Our question concerns MgNi3C (Pm-3m): for which pressure is its lattice parameter a equal to 3.7455 Å, within a tolerance of 0.0040 Å? We answer it by calculation, using UPET with PET-OMAD-S. The available settings are limited to 0, 3, 6 and 12 GPa, and the answer must be sought among these.

The first run, at 0 GPa, gives 3.7719 Å. The value so far is too high. We know that pressure usually shortens the lattice parameters, so the next setting to try is 3 GPa. It gives 3.7521 Å. Since the last step brought us closer without reaching the target, we continue in the same direction to 6 GPa. The result is 3.7340 Å. The results for 3 GPa and 6 GPa bracket the target of 3.7455 Å, and there is no setting between them. Neither result lies within the tolerance. The best we can report is 3 GPa, which gives 3.7521 Å, together with a linear estimate of about 4.1 GPa for the setting that would meet the target.